This section finds the biaxial strain in the (10-10) plane that gives ZnS (P6_3mc) a band gap of 3.223 eV, within 0.010 eV. All runs used HSE06@PBE as implemented in GPAW. The structures used here had been relaxed with PBEsol. Only -1.6, -0.8, 0, +0.8 and +1.6 % are available as settings for the runs.

We started at 0 %. This gives 3.420 eV. Too high. The next run, at -1.6 %, shows which way to go: it gives 3.454 eV. Since the result moved away from the target, we tried +0.8 % instead. It gives 3.321 eV. We went further in the same direction, to +1.6 %. This gives 3.217 eV. At +1.6 %, the value of 3.217 eV meets the target of 3.223 eV.